Here we go through 13 films that contain silicon, calculating the work function of one at a time with PBEsol in Quantum ESPRESSO, until one reaches 4.2 eV within 0.1 eV.

Earlier calculations give the mean nearest-neighbour distance for every candidate, as listed here.

```
candidate,crystal structure,film,mean nearest-neighbour distance (Å)
LaNiSi2(001),Cmcm,6.1 Å,2.5078
ZnSiP2(11-20),R3m,5.7 Å,2.2313
TiSiGe(110),F222,6.3 Å,2.4468
In2Si13(001),–,"10 Å, In at the surface",2.4889
Rh3Si2(0001),–,"10 Å, Rh at the surface",2.3925
VCoNiSi3(11-20),R3m,3.8 Å,2.2433
CoNi2PtSi4(010),–,"12 Å, Pt at the surface",2.2808
CoNi2Si6(001),Immm,5.7 Å,2.2974
ZrSiTe(100),P4/nmm,3.7 Å,2.6511
ZrCuSi2(100),P4/nmm,3.7 Å,2.3614
PtIrSi2(010),P2_1/m,7.1 Å,2.3425
TiSi(001),Pnma,19.9 Å,2.4567
BaSi2(11-20),P6/mmm,6.2 Å,2.7343
```

Among films that contain silicon, a larger mean nearest-neighbour distance has in earlier results mostly gone with a smaller work function, and we use this to pick the next candidate.

Our first choice is PtIrSi2(010), with a result of 4.9 eV. Since the value is too high, we move to LaNiSi2(001), which has a larger mean nearest-neighbour distance (2.5078 Å). The result is 3.8 eV. A linear estimate from the last two results places the target near a mean nearest-neighbour distance of 2.4477 Å. The closest remaining candidate is TiSiGe(110), with 2.4468 Å. It gives 4.7 eV. From the last two results, a linear estimate suggests a mean nearest-neighbour distance of about 2.4807 Å. We take In2Si13(001), the nearest remaining crystal at 2.4889 Å, and get 4.0 eV. Linear estimation from the last two results points to a mean nearest-neighbour distance of about 2.4769 Å. Next is TiSi(001), closest at 2.4567 Å, giving 4.1 eV. This crystal is the one we were looking for.